What pressure gives CuIrAs2I2 (P2_1/c) the mean nearest-neighbour distance we want?

The aim is to find the pressure that gives CuIrAs2I2 (P2_1/c) a mean nearest-neighbour distance of 2.526 Å, within 0.002 Å. This is worked out with a series of calculations using LDA in SIESTA 5.4.2. Results can be obtained for 0, 2, 4 and 8 GPa and nothing in between.

To begin with, a run at 0 GPa gives 2.536 Å. With the current value too high, we can use a simple physical fact. Pressure usually brings the atoms closer together. Following this, the search moves to 4 GPa and obtains 2.515 Å. The linear estimate from the last two runs is about 1.9 GPa. The nearest setting to that is 2 GPa, and the run there gives 2.526 Å. This is close enough to the target of 2.526 Å, and the search stops.